The task is to find, among 12 crystals of three elements, a crystal whose maximum zone-centre phonon frequency without LO shift is 122 cm⁻¹ within 20 cm⁻¹. We use SevenNet-0 in SevenNet and calculate one candidate after the other. We start from the mean nearest-neighbour distance of each candidate, which earlier calculations provide. The values are collected below.

| candidate | mean nearest-neighbour distance (Å) |
|---|---|
| HfTi3Mn4 (Fmmm) | 2.591 |
| VSiGe (I4mm) | 2.609 |
| Al2CoPt (Heusler) | 2.568 |
| HfTi2N3 (P-3m1) | 2.168 |
| Ca3InO (Pm-3m) | 2.636 |
| SrCd2Sb2 (P-3m1) | 3.024 |
| AlAuO2 (R-3m) | 1.990 |
| MgZn3Se4 (P3m1) | 2.497 |
| CdPb3S4 (Pmmm) | 2.879 |
| K3PBr6 (Fm-3m) | 2.902 |
| CaHgAs (P6_3/mmc) | 2.956 |
| LiSnO3 (P4mm) | 2.052 |

Among crystals of three elements, earlier results show the maximum zone-centre phonon frequency without LO shift mostly falling as the mean nearest-neighbour distance rises: a larger mean nearest-neighbour distance usually means a lower maximum zone-centre phonon frequency without LO shift. This guides the search.

For HfTi3Mn4, our first candidate, the calculation gives 264 cm⁻¹.

The value is too high, so we choose CdPb3S4, which has a larger mean nearest-neighbour distance of 2.879 Å. The calculation gives 252 cm⁻¹.

That is too high, so the next candidate should have a larger mean nearest-neighbour distance: SrCd2Sb2, with 3.024 Å. It gives 122 cm⁻¹.

We are within the tolerance now, so the search stops here with this crystal after three runs.